Which strain along [100] under uniaxial stress brings the volume per atom of GeSnSe4 (I-4) to 30.503 Å³, give or take 0.030 Å³? The calculations below, done with HSE06 in the unnamed code, settle it. Runs were only possible at -3, -2, -1 and 0 %, so the answer is limited to those points.

A first run at 0 % yields 31.023 Å³. So far the result is too high, and stretching a crystal usually gives it more volume. That points to -2 %, and running it gave 30.683 Å³.

Based on a straight line through the previous two runs, about -3.1 % should do it. Running at -3 %, the nearest option, gives 30.502 Å³. Close enough: the result is within tolerance, and three runs were needed in total.